## Identification of a crystal of prescribed formation energy among crystals that contain vanadium

For 11 crystals that contain vanadium, the formation energy is computed one by one with BLYP using VASP, until a value of -0.199 eV/atom within 0.020 eV/atom is found.

For each candidate, the mean nearest-neighbour distance from earlier calculations is given in the table below.

```
candidate         mean nearest-neighbour distance (Å)
V3Co (Pm-3n)                                   2.4196
V2CrFe (Heusler)                               2.5248
VMo7 (P4/mmm)                                  2.7524
V3Pt (Pm-3n)                                   2.5103
V3Si (Pm-3n)                                   2.4499
V4N (Pm-3m)                                    2.1519
V2FeW (Heusler)                                2.6125
V3Ir (Pm-3n)                                   2.4939
VRu (CsCl type)                                2.6381
VRh (CsCl type)                                2.6773
Zr3VC4 (Cmmm)                                  2.2814
```

In earlier results for crystals that contain vanadium, the mean nearest-neighbour distance and the formation energy mostly rise together: a larger mean nearest-neighbour distance is accompanied by a higher formation energy. The choice of candidates follows this trend.

The search is begun with V3Pt, for which -0.419 eV/atom is obtained. The value falls short of the target. Next, VRh is chosen for its larger mean nearest-neighbour distance (2.6773 Å), and -0.209 eV/atom is obtained. The crystal looked for is thus identified, its result matching the target of -0.199 eV/atom.